The search looks among 12 crystals with the spinel structure for one with a volume per atom of 14.301 Å³, within 0.300 Å³. Candidates are calculated one by one with MACE-MPA-0 in MACE. Below, each candidate is listed with its known mean atomic mass.

```
candidate,mean atomic mass (u)
In2CuO4,51.03
ZnCr2O4,33.34
CdRh2O4,54.60
ZnCr2S4,42.52
CaMn2Se4,66.55
Ni2SiO4,29.92
Cr2CuO4,33.08
FeCo2S4,43.14
ZnIn2O4,51.29
Fe2HgS4,62.93
FeAl2O4,24.83
Cu2SnO4,44.26
```

Earlier data on crystals with the spinel structure show that the volume per atom is mostly larger where the mean atomic mass is higher. This holds for crystals with the spinel structure and directs the search.

1. Ni2SiO4 comes first and gives a volume per atom of 9.632 Å³.
2. This is too low, so a crystal with a higher mean atomic mass is next: FeCo2S4, at 43.14 u. It gives 14.321 Å³.

This is the crystal sought. The search took two runs.